For Sc2Cu2SeS3 (C2), the task is to tune the pressure until the lattice parameter a is 12.422 Å to within 0.004 Å. The calculations were done with PBEsol in VASP. Only 0, 0.5, 1 and 1.5 GPa are available as settings for the runs, so intermediate values can't be checked directly.

First run: 0 GPa, giving 12.494 Å. The current value is too high, and pressure usually shortens the lattice parameters. That makes 1 GPa the sensible next step. It gave 12.449 Å. A straight-line fit to the last two runs points to about 1.60 GPa. The nearest setting is 1.5 GPa, with a result of 12.422 Å. Good enough, as it's inside the tolerance, and the search ends there.